Candidates from crystals of space group Pmmm for a required density of states near the Fermi level

Using rVV10 in VASP 6.6.1, calculate the density of states near the Fermi level of 11 crystals of space group Pmmm one by one until one comes to 0.790 states/eV per atom within 0.020 states/eV per atom. Before these runs the structures were relaxed with a different method, PBEsol. Each candidate's mean atomic mass, known beforehand, is listed below.

```
candidate,mean atomic mass (u)
Fe2Ni2Pt3Ir,125.8
Fe2Ni2PdPt3,115.1
Al4CoNi2Ru,48.2
Fe2Co3Ni2Pt,75.1
MnFe2Co3Ni2,57.6
Al4CoNi2Cu,43.5
HfTi2CrN4,47.8
Al4CoNi2Ir,59.6
TiTa2VC4,63.6
MnFe2Ni2Pt3,108.7
Fe2Ni2CuPt3,109.7
```

For crystals of space group Pmmm, a higher mean atomic mass has mostly gone with a higher density of states near the Fermi level in earlier results. This guides the choice here. Began with TiTa2VC4 and got 0.380 states/eV per atom. The value is too low, so the next pick has a higher mean atomic mass. Fe2Ni2CuPt3, with 109.7 u, gives 0.891 states/eV per atom. The last two results, joined by a straight line, meet the target at a mean atomic mass of about 100.6 u. Of the remaining crystals, MnFe2Ni2Pt3 (108.7 u) is closest. It gives 0.890 states/eV per atom. Too high, so next a crystal with a lower mean atomic mass: Fe2Co3Ni2Pt (mean atomic mass 75.1 u), which gives 0.777 states/eV per atom. This crystal meets the target of 0.790 states/eV per atom. Search ended after four runs.